The aim is to find, among 11 crystals that contain silicon, one whose density is 4.584 g/cm³ within 0.200 g/cm³. Candidates are done one at a time, with PBE in GPAW 26.7.0.

The mean atomic mass of each candidate is listed below. These values are already known.

| candidate | structure | mean atomic mass (u) |
|---|---|---|
| CaNi2Si2 | I4/mmm | 43 |
| Si13Ge3 | Cm | 36 |
| NiPd2PtSi4 | Pm | 72 |
| VSiSnC | Pmm2 | 52 |
| Ti3SiO8 | C2/m | 25 |
| VW2Si6 | Fmmm | 65 |
| Si3N4 | P6_3/m | 20 |
| Si3P4 | P6_3 | 30 |
| Ru2SiAs | Heusler | 76 |
| Si3GeC4 | Pm-3m | 26 |
| Si7Ge8Sn | P-4m2 | 56 |

Among crystals that contain silicon, those with a higher mean atomic mass mostly have a higher density. Earlier results show this. The search uses it.

VW2Si6 goes first and gives 8.038 g/cm³. The value is too high. So the next pick is Si13Ge3, whose mean atomic mass is lower, at 36 u. It gives 2.870 g/cm³. By a straight line through the last two results, the target lies near a mean atomic mass of 46 u. CaNi2Si2 comes closest among the rest (43 u) and gives 4.577 g/cm³. This crystal matches the target. The search ends after three runs.